Using FLEUR with PBEsol, the search determines the biaxial strain in the (001) plane at which the Fermi velocity of Fe2Co (Fmmm) equals 3.77 ×10⁵ m/s, within a tolerance of 0.01 ×10⁵ m/s. Before these calculations, the crystal structures had been relaxed with a different method, PBE. No runs can be made between the listed settings, which are -3, -2, -1 and 0 %.

The initial run is made at 0 % and returns 3.83 ×10⁵ m/s.
With the starting setting at the edge of what is available and its result above the target, the search can only proceed in one direction. It moves to −1 %, where the calculation returns 3.77 ×10⁵ m/s.
The result is within the tolerance, so the workflow accepts it and stops the search.